**Matching the effective hole mass of Ge2TeSe (single layer) to a target by changing the biaxial strain in its plane**

The aim is to find the biaxial strain in its plane at which Ge2TeSe (single layer) has an effective hole mass of 0.159 mₑ, to within 0.004 mₑ. Calculations use r2SCAN in GPAW 26.7.0. The crystal structures were relaxed beforehand with r2SCAN+rVV10. Only the settings 0, +0.5, +1 and +2 % can be used.

At 0 %, the first run gives 0.143 mₑ. The first run used a setting at one end of the range. Its result was too low. Only settings on one side remain, so the next run uses +1 %. It gives 0.180 mₑ.

From a straight line through the last two points, the target lies at about +0.43 %. The run at +0.5 % gives 0.159 mₑ. The target is met within the tolerance, and the search is complete.

The table below lists all runs in the order they were made.

| strain (%) | hole mass (mₑ) |
|---|---|
| 0 | 0.143 |
| 1 | 0.180 |
| 0.5 | 0.159 |